Share of As replaced by Sb and the Young's modulus of InAs (zinc blende)

At which share of As replaced by Sb does the Young's modulus of InAs (zinc blende) reach 47.39 GPa, within 1.00 GPa? Calculations with PET-OMat-S in UPET 0.3.1 answer this. The available settings are 0, 25, 50, 75 and 100 %. No others can be used.

First, a run at 0 %. It gives 66.55 GPa.

The search started from an extreme setting. That run gave a value that was too high. All remaining settings therefore lie on one side. The next choice was 50 %, which gave 54.64 GPa.

By a linear estimate from the last two runs, the target lies near 80 %. The closest setting is 75 %. Its result is 48.09 GPa.

This is close enough to the target of 47.39 GPa. The search stops here.